At which isotropic strain does Cu3SbSe4 (I-42m) reach a shortest interatomic distance of 2.334 Å, within 0.003 Å? We determine this by PBEsol calculations with the unnamed code. The runs can only be carried out at the following settings: -2.25, -1.5, -0.75 and 0 %.

We begin with 0 %, which yields 2.373 Å. Known from physics: stretching the lattice lengthens the bonds. With the current value too high, the search moves to −1.5 % and obtains 2.336 Å. The result is within the tolerance, which completes the search. In total we made two runs.